A search over the biaxial strain in the (0001) plane for a chosen volume per atom of ZrNCl (R-3m)

Using rev-vdW-DF2 in Quantum ESPRESSO, we seek the biaxial strain in the (0001) plane for which the volume per atom of ZrNCl (R-3m) comes to 16.42 Å³, allowing a tolerance of 0.05 Å³. Only the settings -4.5, -3, -1.5 and 0 % were available for the calculations, and any answer must be drawn from them.

Starting at 0 %, the calculation returns 17.37 Å³. The value so far was too high. Because stretching a crystal usually gives it more volume, the next run used -1.5 %, which gave 17.05 Å³.

A linear estimate from the last two runs points to about -4.5 %, so we run at -4.5 %, the closest available setting, and obtain 16.41 Å³. This meets the target of 16.42 Å³ within the tolerance, and the search stops.